Finding the biaxial strain in the (0001) plane that gives Cd4TeSe2S (P3m1) a chosen volume per atom

We look for the biaxial strain in the (0001) plane at which Cd4TeSe2S (P3m1) has a volume per atom of 30.29 Å³. A result within 0.03 Å³ of this counts as a match. All runs use PBE in GPAW. Before we look for an answer, keep in mind that calculations can only be run at a fixed set of settings, namely -1, -0.5, 0, +0.5 and +1 %.

As a starting point we choose 0 %, and the calculation gives 30.11 Å³. Let us use what we know from physics. The current value is too low, and stretching a crystal usually gives it more volume. That points us toward +0.5 %, and the calculation gives 30.29 Å³. This meets the target: at +0.5 %, the value is 30.29 Å³, close enough to 30.29 Å³. That took two runs.